The aim of this part of the work was to locate the biaxial strain in the (0001) plane for which the density of Ge (P6_3/mmc) equals 5.036 g/cm³ within a tolerance of 0.020 g/cm³. The calculations were carried out with GFN1-xTB in tblite. Since runs are possible only at -2.4, -1.2, 0, +1.2 and +2.4 %, the answer is restricted to these values.

Starting at 0 %, we obtain 4.947 g/cm³. It is known that stretching a crystal usually lowers its density. As the current result was too low, this pointed to −2.4 % as the next setting, and the run there gave 5.108 g/cm³.

From a linear estimate through the previous two runs, the target should lie at about −1.3 %. The closest setting that can be used is −1.2 %, and it gives 5.027 g/cm³. This is close enough to the target of 5.036 g/cm³ to fall within the tolerance, which ended the search.